The search is for a crystal among 12 films with (100) faces that contain oxygen whose work function is 6.49 eV, within 0.07 eV. Candidates are calculated one at a time with LDA in the unnamed plane-wave code. Earlier calculations give the mean nearest-neighbour distance of each candidate, as listed below.

```
candidate          crystal structure                     film  mean nearest-neighbour distance (Å)
Co3Pd2PtSeO5(100)                  –  13 Å, Se at the surface                                 1.92
Ti3Ir3S2O10(100)                   –   10 Å, S at the surface                                 1.98
TiIrO4(100)                     Cmmm                   12.7 Å                                 1.90
Bi2SeO2(100)                  I4/mmm                    5.8 Å                                 2.37
Co3Pd2PtSO5(100)                   –   13 Å, S at the surface                                 1.90
TiVO4(100)                      Cmmm                    6.4 Å                                 1.80
V2CuO6(100)                      P-1                   13.3 Å                                 1.72
SrLaCuO4(100)                   I4mm                    5.7 Å                                 2.09
MnO2(100)                       Pnma                   13.6 Å                                 1.83
Co3Pd2PtO6(100)                 C2/m                   12.7 Å                                 1.84
Mn2SeO3(100)                       –   9 Å, Se at the surface                                 1.93
Ti3Ir3Se2O10(100)                  –  10 Å, Se at the surface                                 2.00
```

The choice of candidates rests on earlier results for films with (100) faces that contain oxygen: in these, a larger mean nearest-neighbour distance usually comes with a smaller work function.

TiIrO4(100) is taken first, with a result of 6.11 eV.

This is too low, so a crystal with a smaller mean nearest-neighbour distance comes next: TiVO4(100), with a mean nearest-neighbour distance of 1.80 Å. It gives 5.70 eV.

The result for TiVO4(100) moved away from the target, against the rule of thumb, so the mean nearest-neighbour distance is not all that counts. The search goes on. To raise the value, a crystal with a smaller mean nearest-neighbour distance is needed. V2CuO6(100), with 1.72 Å, gives 6.49 eV.

This crystal is therefore the one sought, and the search ends.